## Choosing the biaxial strain in the (0001) plane for a set volume per atom in BaAlGe (P-6m2)

The question is which biaxial strain in the (0001) plane brings the volume per atom of BaAlGe (P-6m2) to 27.955 Å³ within 0.040 Å³. It is answered by runs with PBE+D3(BJ) in Quantum ESPRESSO 7.5. Results can be obtained at 0, +0.75, +1.5 and +2.25 % only.

The search starts at 0 %. The result is 27.699 Å³. So far the value is too low. It is known that stretching a crystal usually gives it more volume. This points to +1.5 % as the next setting. The result is 28.260 Å³. A linear estimate from the last two runs puts the target at about +0.68 %. The closest setting on offer is +0.75 %. It gives 27.983 Å³. This matches the target of 27.955 Å³ within the tolerance. The search stops here.